The task is to find which of 12 crystals of space group Im-3m that contain nickel has a density of 5.96 g/cm³, within 0.40 g/cm³. For this, the density of one candidate after another is calculated with PBEsol, using GPAW. Each candidate has a known mean atomic mass, and these values are listed in the following table.

\begin{tabular}{lr}
\hline
candidate & mean atomic mass (u) \\
\hline
K4MgNi3F12 & 29 \\
NiAu4 & 169 \\
Cd4Ni & 102 \\
NiHg4 & 172 \\
Ti3AlNi4 & 51 \\
Hf4Ni7Ge6 & 92 \\
Ti3Ni5 & 55 \\
K4Mg3NiF12 & 26 \\
Zn4Ni & 64 \\
Al4Co3Ni & 43 \\
Al4CoNi3 & 43 \\
Ni7Ru & 64 \\
\hline
\end{tabular}

The choice of candidates can be guided by earlier results for crystals of space group Im-3m that contain nickel. In those, the density was mostly higher when the mean atomic mass was higher. First, Zn4Ni is calculated, and a value of 6.62 g/cm³ is found. The result lies above the target. For this reason Ti3Ni5 is taken next, as its mean atomic mass is lower (55 u). A value of 7.40 g/cm³ is obtained. For Ti3Ni5, the result moved away from the target rather than towards it. It can be seen that mean atomic mass is not the only thing that matters. The search is therefore carried on. A lower mean atomic mass should bring the value down, so K4MgNi3F12 is chosen, with 29 u. Its result is 3.80 g/cm³. A higher mean atomic mass should bring the value up, so Al4Co3Ni is chosen, with 43 u. Its result is 6.21 g/cm³. Since the result is close enough to the target, 5.96 g/cm³, this crystal is taken as the answer.